Using PBEsol in VASP, we calculate the band gap of Mg5ZnO6 (Cmmm) at several values of the biaxial strain in the (001) plane until it reaches 2.62 eV, within 0.01 eV. Here the available settings are -1, -0.5, 0, +0.5 and +1 %, and results exist for no others.

We begin at −0.5 % and obtain 2.79 eV. Since the result is too high and a single point gives no direction, a second run at 0 % is needed. It yields 2.73 eV. A straight line through the last two runs reaches the target at about +0.92 %. The nearest available setting is +1 %, which gives 2.62 eV. This is within the tolerance, so the search ends here after three runs.